The task is to pick out, from 10 crystals of space group I-4m2, a crystal whose band gap is 1.7 eV within 0.1 eV. Each candidate is calculated in turn with r2SCAN, using VASP. Below, each candidate is listed with its mean atomic mass, which was known beforehand.

```
candidate,mean atomic mass (u)
Si4SnC5,29
Si7Pb3,82
Au4GePb,178
YNbO4,41
In5As4N,89
B3PN2,15
In5Sb2As3,104
In5As4P,90
GeSnO4,43
TaSi,105
```

Earlier results for crystals of space group I-4m2 show that those with a higher mean atomic mass mostly have a smaller band gap, so I used that to guide the choice.

The first candidate was TaSi, with a band gap of 0.0 eV. The result lies below the target. The next candidate was B3PN2, with a lower mean atomic mass of 15 u, and it gave 1.6 eV. Since that is close enough to 1.7 eV, this crystal is the one the search was meant to find, and the search ends after two runs.